For SnSe (rock salt), the share of Sn replaced by Ge is to be found at which the density equals 5.97 g/cm³ within 0.02 g/cm³. Runs are made with rev-vdW-DF2 in VASP. Calculations are available only at the settings 0, 25, 50, 75 and 100 %.

At 75 %, a value of 5.72 g/cm³ is obtained.

Too low a value is obtained, and with one run alone the direction cannot be judged. A second run at 25 % gives 5.93 g/cm³.

The result moved toward the target without reaching it. Continuing to 0 % gives 6.03 g/cm³.

A setting that meets the tolerance is not found. The target, 5.97 g/cm³, is bracketed by the results for the neighbouring settings 0 % and 25 %. The closer of these is 25 %, which gives 5.93 g/cm³. An estimate of about 15 % for the setting that would reach the target is obtained by linear interpolation.